Selection of a crystal with a target volume per atom from crystals of three elements

Among 14 crystals of three elements, a crystal is sought whose volume per atom equals 13.39 Å³ to within 0.60 Å³. Candidates are calculated one after the other with PW91 in SIESTA. The known mean atomic masses of the candidates are listed in the table below.

| candidate | mean atomic mass (u) |
|---|---|
| InBN2 (R3m) | 38.4 |
| ZrGeN2 (P-6m2) | 48.0 |
| SrTiO3 (cubic perovskite) | 36.7 |
| Mg4CdS5 (R3m) | 37.0 |
| SrSnS2 (Pmm2) | 67.6 |
| WSiC2 (P3m1) | 59.0 |
| Cd2SeS (C2/m) | 84.0 |
| Hg2SeS (R-3m) | 128.1 |
| ScInO3 (P6_3/mmc) | 41.6 |
| Li2GeO3 (Cmc2_1) | 22.4 |
| MgPtAs2 (R3m) | 92.3 |
| Ni2AuSn (P-6m2) | 108.3 |
| LiNbO3 (Amm2) | 29.6 |
| Sr2HgN2 (I4/mmm) | 80.8 |

In earlier results for crystals of three elements, the mean atomic mass and the volume per atom mostly rise together: a higher mean atomic mass goes with a larger volume per atom. This is used to select candidates.

For InBN2, the first candidate, the calculated volume per atom is 10.90 Å³. The result lies below the target. Moving to a higher mean atomic mass, the next candidate is ZrGeN2, at 48.0 u, and it gives 13.11 Å³. The result matches the target of 13.39 Å³, so this is the crystal that was looked for.